Which biaxial strain in the (0001) plane gives TaMoSiC (R3m) a Fermi velocity of 3.699 ×10⁵ m/s, to within 0.010 ×10⁵ m/s? Runs with MS2 in GPAW 26.7.0 settle the question. The structures come from an earlier relaxation with r2SCAN, not with the method used here. Only the settings -0.8, 0, +0.8 and +1.6 % are available for runs.

The first run, at 0 %, gives 3.859 ×10⁵ m/s. Too high, and with only one point you cannot tell the direction. The next run, at -0.8 %, gives 3.928 ×10⁵ m/s.

A linear estimate from the last two runs points to about +1.86 %. You take the closest setting, +1.6 %, and get 3.703 ×10⁵ m/s. That meets the target within the tolerance. The search ends here, after three runs.

The following table gathers the runs described above, in the order in which they ran.

```
strain (%)  mean Fermi velocity (×10⁵ m/s)
0                                    3.859
-0.8                                 3.928
1.6                                  3.703
```